**Which of the crystals of space group Fm-3m has the formation energy we are after?**

We have 8 crystals of space group Fm-3m and want one whose formation energy is −2.17 eV/atom, give or take 0.10 eV/atom. The formation energy is calculated with SIESTA 5.4.2 at the PBEsol level, one crystal at a time. Here is the mean nearest-neighbour distance of each candidate, as found in earlier calculations.

| candidate | mean nearest-neighbour distance (Å) |
|---|---|
| ZnPb3 | 3.28 |
| K2WCl6 | 2.60 |
| SnF3 | 2.06 |
| Ba2ScTaO6 | 2.19 |
| Ca2TaAlO6 | 2.05 |
| CaMg3 | 3.20 |
| PbF3 | 2.15 |
| Ca6SiGeO2 | 2.53 |

We can use earlier results for crystals of space group Fm-3m here: those with a larger mean nearest-neighbour distance mostly have a higher formation energy, so this guides the choice.

The search starts with K2WCl6, for which we obtain −1.50 eV/atom. Since the value is too high, we look for a smaller mean nearest-neighbour distance. Ca6SiGeO2 has 2.53 Å, and its result is −1.69 eV/atom. The result is above the target, so the next candidate should have a smaller mean nearest-neighbour distance. We choose Ba2ScTaO6, with 2.19 Å, and get −3.46 eV/atom. Here the search finishes, and it has not turned up the crystal we wanted. Based on our results and on the rule used to choose candidates, a mean nearest-neighbour distance between 2.19 Å and 2.53 Å would be expected, but none of the candidates still untried has one. Of everything we computed, Ca6SiGeO2's value of −1.69 eV/atom was the closest.